# Matching a set transverse speed of sound within a group of crystals with the zinc-blende structure

Search over 15 crystals with the zinc-blende structure for a transverse speed of sound of 3.4 km/s within 0.1 km/s. Method: MACE-MPA-0 in MACE, one candidate per run. Each candidate's mean atomic mass is known beforehand and given below.

```
candidate,mean atomic mass (u)
CdTe,120
InN,64
CuI,95
BSb,66
ZnTe,96
AlAs,51
ZnSe,72
HgO,108
BeSe,44
GePb,140
GeSn,96
HfN,96
HgTe,164
BAs,43
GaSb,96
```

Earlier results for crystals with the zinc-blende structure show that those with a higher mean atomic mass mostly have a lower transverse speed of sound. This guides the choice.

Start with BSb: 3.2 km/s. Too low. Next is AlAs, whose mean atomic mass is lower (51 u). Result: 3.1 km/s. The rule of thumb fails for AlAs: its result is further from the target. Mean atomic mass does not settle it, so the search continues. To bring the value up, a lower mean atomic mass was needed. BAs, at 43 u, was calculated and returned 3.9 km/s. A linear estimate places the target near a mean atomic mass of 48 u. Of the remaining candidates, BeSe (44 u) is closest and yields 3.4 km/s. This matches 3.4 km/s within the tolerance, so this crystal is the one looked for.